Finding the strain along [010] under uniaxial stress that gives LiSiNO (Pca2_1) a desired minimum direct gap

To find out which strain along [010] under uniaxial stress gives LiSiNO (Pca2_1) a minimum direct gap of 5.50 eV, within 0.01 eV, we carry out a series of PBE calculations in the unnamed plane-wave code. Calculations are available only at the following settings: -3.6, -2.4, -1.2 and 0 %.

A first calculation at 0 % yields 5.42 eV.

The opening run was placed at the edge of the range of settings. Its result fell short of the target, which leaves only the settings on one side to explore. Moving to -1.2 % gives 5.50 eV. With that, the target is met within the tolerance, and the search ends.